Target electronic permittivity among crystals that contain oxygen

We search 14 crystals that contain oxygen for an electronic permittivity of 2.3 within 0.2. The electronic permittivity of each candidate is calculated separately with PBEsol in VASP 6.6.1.

The minimum direct gap of each candidate is known from earlier calculations. The values are listed below.

| candidate | structure | minimum direct gap (eV) |
|---|---|---|
| CsTaO3 | cubic perovskite | 1.78 |
| BaCaTi2O6 | P4mm | 2.27 |
| MgTiO3 | P4mm | 3.15 |
| ScTaPb2O6 | Amm2 | 2.73 |
| Sc4ZnCdO8 | F-43m | 2.98 |
| TiGeO4 | Pnc2 | 2.73 |
| Mg2ZnCdO4 | P4mm | 2.09 |
| Na2CO3 | C2/m | 4.00 |
| LaAlPbO4 | I4mm | 2.33 |
| CdSi2SnO6 | C2/c | 3.15 |
| CsCdAs3O6 | R3 | 2.64 |
| CdSb2O6 | P-31m | 1.84 |
| LaMg2SbO6 | R-3 | 3.68 |
| NaNO2 | Imm2 | 2.58 |

The choice of candidates is guided by earlier results for crystals that contain oxygen. In these, the electronic permittivity is mostly lower when the minimum direct gap is larger.

The first calculation, for CsCdAs3O6, gives 3.7. The result is above the target. A larger minimum direct gap is chosen next: MgTiO3, with 3.15 eV, which gives 4.2. The rule of thumb fails for MgTiO3, whose result moved away from the target. The minimum direct gap does not account for everything. Since the value is too high, Na2CO3 is taken next for its larger minimum direct gap of 4.00 eV. The result is 2.4. This crystal is the one that was sought. Its value matches the target of 2.3 within the tolerance.